## Screening crystals of space group P-62m for a chosen mean nearest-neighbour distance

The question here is which of 12 crystals of space group P-62m has a mean nearest-neighbour distance of 2.896 Å, within 0.020 Å. We calculate the mean nearest-neighbour distance one candidate at a time with AM05 in SIESTA.

We don't have to calculate the mean atomic mass. It is already known for all candidates:

| candidate | mean atomic mass (u) |
|---|---|
| InPd5 | 108 |
| Pd2Si | 80 |
| TaN | 97 |
| Y3CF5 | 42 |
| Y3H5C | 32 |
| Y3CCl5 | 51 |
| LiS | 20 |
| Cu2Si | 52 |
| InCu5 | 72 |
| Ni2Si | 48 |
| InAg5 | 109 |
| Pt2Si | 139 |

We can use a trend from earlier results: among crystals of space group P-62m, the mean atomic mass and the mean nearest-neighbour distance mostly rise together. So when the mean nearest-neighbour distance should be larger, we pick a candidate whose mean atomic mass is higher.

1. Starting with LiS, the mean nearest-neighbour distance is 2.388 Å.
2. With the value below the target, TaN is tried next for its higher mean atomic mass of 97 u. The result is 2.075 Å.
3. That went the wrong way: TaN took us away from the target. The mean atomic mass is only a rough guide. With the value below the target, InAg5 is tried next for its higher mean atomic mass of 109 u. The result is 2.890 Å.

This result is close enough to 2.896 Å, which makes it the crystal we were after.